We screen 13 films that contain tungsten for a surface energy of 2.96 J/m², allowing 0.10 J/m², with sequential PBE calculations in Quantum ESPRESSO 7.5.

The table below gives the mean nearest-neighbour distance of every candidate from earlier calculations.

\begin{tabular}{lrrr}
\hline
candidate & crystal structure & film & mean nearest-neighbour distance (Å) \\
\hline
WP(100) & Pnma & 11.5 Å & 2.4613 \\
Ta4WC5(100) & I4/m & 10.6 Å & 2.1256 \\
WP2(010) & Cmc2\_1 & 11.2 Å & 2.2909 \\
NbW6(110) & C2/m & 13.2 Å & 2.6777 \\
WMo(100) & Cmmm & 7.9 Å & 2.6632 \\
VWN2(11-20) & P-6m2 & 4.2 Å & 2.0158 \\
Ta2W2Mo(110) & I4mm & 4.6 Å & 2.6131 \\
NbWCN(11-20) & P3m1 & 5.9 Å & 2.0933 \\
BaWO4(001) & I4\_1/a & 6.5 Å & 1.9553 \\
GaW4S8(001) & F-43m & 9.8 Å & 2.3358 \\
WSiGe(110) & I4mm & 9.3 Å & 2.5598 \\
TaW2Mo2(110) & I4/mmm & 4.5 Å & 2.5781 \\
ReW4(100) & C2/m & 19.4 Å & 2.6639 \\
\hline
\end{tabular}

We select candidates using earlier results for films that contain tungsten, in which a larger mean nearest-neighbour distance mostly accompanies a higher surface energy. The first candidate is NbW6(110), whose surface energy comes out at 3.42 J/m². Since the result is too high, the next candidate has a smaller mean nearest-neighbour distance. WSiGe(110) (2.5598 Å) gives 1.92 J/m². A linear estimate from the last two results places the target near a mean nearest-neighbour distance of 2.6415 Å. The nearest remaining candidate, WMo(100) with 2.6632 Å, yields 3.69 J/m². A straight line through the last two results puts the target at a mean nearest-neighbour distance of about 2.6206 Å. Of the remaining candidates, Ta2W2Mo(110) comes closest (2.6131 Å) and gives 2.92 J/m². This makes it the crystal sought, and the search stops here.